**Searching crystals of space group I4mm that contain oxygen for a target band gap**

The aim is to find, among 10 crystals of space group I4mm that contain oxygen, one with a band gap of 1.48 eV to within 0.09 eV. Each candidate was calculated in turn with rSCAN in VASP 6.6.1. Relaxation of the structures had been done with PBEsol ahead of these runs. The candidates with their known mean atomic mass:

```
candidate  mean atomic mass (u)
WGeO5                     48.07
TiWO5                     44.53
HfWO5                     63.19
TaSbO5                    54.67
WSnO5                     54.65
K3NaBr2O                  45.16
RuWO5                     52.13
Sr3NbAlO7                 41.23
Sr3HfSnO7                 56.00
HfSnPb3O7                 85.90
```

The choice is guided by earlier results for crystals of space group I4mm that contain oxygen: in these, a higher mean atomic mass usually comes with a larger band gap. First up is TaSbO5: its band gap comes out at 2.34 eV. That is too high, so next is a crystal with a lower mean atomic mass: TiWO5, at 44.53 u. It gives 1.06 eV. A straight line through the last two results puts the target at a mean atomic mass of about 47.86 u. Of those left, WGeO5 comes nearest (48.07 u), and it gives 2.24 eV. From the last two runs, a linear estimate points to a mean atomic mass of about 45.79 u. K3NaBr2O, with 45.16 u, is closest among the rest and yields 1.46 eV. This meets the target of 1.48 eV, so it is the crystal in question.